The task is to find, among 11 crystals with the half-Heusler structure that contain silicon, a crystal whose elastic constant C12 is 130 GPa to within 3 GPa. Candidates are computed one by one with r2SCAN in the unnamed plane-wave code. For reference, the table below lists the formation energy of every candidate, taken from earlier calculations.

```
candidate  formation energy (eV/atom)
CoPtSi                          -0.50
NiRuSi                           0.04
TaNiSi                          -0.36
NbNiSi                          -0.42
VRuSi                           -0.31
RuWSi                           -0.20
NbRuSi                          -0.38
HfPtSi                          -1.11
TiNiSi                          -0.82
ZrPtSi                          -1.15
VCoSi                           -0.54
```

For crystals with the half-Heusler structure that contain silicon, previous results suggest that the elastic constant C12 is mostly higher where the formation energy is higher. The choice is guided by this. We calculate VRuSi first and obtain 179 GPa. Too high. The next candidate, HfPtSi, has a lower formation energy (-1.11 eV/atom) and gives 138 GPa. The value exceeds the target, so we turn to a crystal with a lower formation energy. For ZrPtSi, at -1.15 eV/atom, the result is 128 GPa. Since the result lies within the tolerance, this is the crystal sought and no further candidates need checking.